## Choosing the thickness of a film with (110) faces for a target work function in CuAu (P4/mmm)

The task is to find the thickness of a film with (110) faces at which the work function of CuAu (P4/mmm) reaches 4.951 eV, within 0.010 eV. We answer this with PBE calculations in VASP. You can pick from 4, 6.1, 8.1 and 10.1 Å, and no other settings are possible for the runs.

The first run, at 8.1 Å, gives 4.910 eV. Since the value is too low and one run gives no direction, we try 6.1 Å next, which gives 4.954 eV. This value is close enough to the target, and we stop after two runs.